# ZrHf2TiO8 (R3m): reaching a target mean nearest-neighbour distance by varying the pressure

Question: at which pressure does the mean nearest-neighbour distance of ZrHf2TiO8 (R3m) reach 2.140 Å, within 0.001 Å? Calculations with PBE in the unnamed plane-wave code answer it. Runs are available only at 0, 2, 4, 6 and 8 GPa.

Starting at 0 GPa gives 2.145 Å. So far the value is too high. The search moves to 4 GPa because pressure usually brings the atoms closer together. Result: 2.135 Å. The last two runs, joined by a straight line, point to about 2.0 GPa. The closest available setting is 2 GPa, which gives 2.140 Å. This meets the target of 2.140 Å. No further runs.